# Finding the strain along [001] under uniaxial stress that gives Sb2Se3 (Pnma) a target mean nearest-neighbour distance

At which strain along [001] under uniaxial stress does the mean nearest-neighbour distance of Sb2Se3 (Pnma) come to 2.7046 Å, within 0.0006 Å? This was determined from PET-OMat-S+D3(BJ) calculations in UPET. The available settings are limited to -4.5, -3, -1.5 and 0 %.

At -1.5 %, a value of 2.6970 Å is obtained. Because the value lies below the target and the direction is unknown after one run, a run at 0 % followed. It gives 2.6927 Å. From a straight line through the two most recent results, the target should be met near -4.2 %. The run was made at -4.5 %, the nearest possible setting, giving 2.7047 Å. That lies within the tolerance, and no further runs were needed.